## Tuning the lattice parameter c of Zn3Al2Si3N8 (Pm) by share of Zn replaced by Mg

Target: lattice parameter c of Zn3Al2Si3N8 (Pm) equal to 10.0448 Å, tolerance 0.0020 Å. Variable: share of Zn replaced by Mg. Method: SevenNet-l3i5. Program: SevenNet. Runs are available only at the following settings: 0, 33.3, 66.7 and 100 %.

The initial calculation at 0 % yields 10.0751 Å. The first run used a setting at one end of the available range and gave a value above the target. Only settings on one side remain. The next run uses 66.7 % and gives 10.0649 Å. The last step went in the right direction but not far enough. The next run is at 100 %, further on, and gives 10.0443 Å. This meets the target within the tolerance, which concludes the search.